### Selection of crystals of space group R-3m by transverse speed of sound

To find which of 12 crystals of space group R-3m came to a transverse speed of sound of 2.333 km/s, within 0.040 km/s, candidates were calculated singly in UPET 0.3.1 with PET-OMat-S.

The mean nearest-neighbour distance of each candidate, known from earlier calculations, was as follows.

<table>
<tr><th>candidate</th><th>mean nearest-neighbour distance (Å)</th></tr>
<tr><td>Al4Te3</td><td>2.8987</td></tr>
<tr><td>Li3Fe3PtO8</td><td>2.0789</td></tr>
<tr><td>AlGaAu2O4</td><td>2.0179</td></tr>
<tr><td>FeNiSi4</td><td>2.3158</td></tr>
<tr><td>Ta2Nb2WP5</td><td>2.4919</td></tr>
<tr><td>Hf2SiC</td><td>2.4144</td></tr>
<tr><td>Al4NiPtRu2</td><td>2.5359</td></tr>
<tr><td>Be2AlGaIr4</td><td>2.5073</td></tr>
<tr><td>GeSn5N8</td><td>2.1034</td></tr>
<tr><td>La4Se3</td><td>3.0345</td></tr>
<tr><td>Ta5W2C7</td><td>2.2092</td></tr>
<tr><td>CoNi3</td><td>2.4713</td></tr>
</table>

In earlier results for crystals of space group R-3m, those with a larger mean nearest-neighbour distance tended to have a lower transverse speed of sound. Candidates were chosen with this in mind.

The first candidate was Li3Fe3PtO8, whose transverse speed of sound came out as 2.937 km/s. The value lay above the target, so CoNi3, with a larger mean nearest-neighbour distance (2.4713 Å), followed. It gave 3.275 km/s. Contrary to the rule of thumb, CoNi3 gave a value further from the target. The mean nearest-neighbour distance alone did not decide the outcome. To bring the value down, La4Se3 was calculated next, its mean nearest-neighbour distance being 3.0345 Å and thus larger. The result was 1.854 km/s. From the last two results, a straight line gave a mean nearest-neighbour distance of about 2.8447 Å for the target. Al4Te3, at 2.8987 Å, was the nearest remaining crystal and gave 2.325 km/s. The crystal therefore met the requirement, and the search stopped here.